## Finding the pressure that gives Mg3SbP (P3m1) a chosen volume per atom

This search asks which pressure gives Mg3SbP (P3m1) a volume per atom of 20.901 Å³, with a tolerance of 0.100 Å³. The answer comes from a series of calculations with PBEsol in GPAW 26.7.0. Only 0, 2, 4 and 6 GPa are available as settings for the runs, and any answer must be chosen from among them.

At 0 GPa, the starting point of the search, the result is 22.375 Å³.

Since the result so far is too high and since pressure lowers the volume per atom, the sensible next step is 2 GPa. Running it gives 21.592 Å³.

A straight line through the last two runs reaches the target at about 3.8 GPa. The nearest setting available is 4 GPa, and it gives 20.932 Å³.

We have found the setting we were looking for: 4 GPa gives 20.932 Å³, which meets the target of 20.901 Å³ after three runs.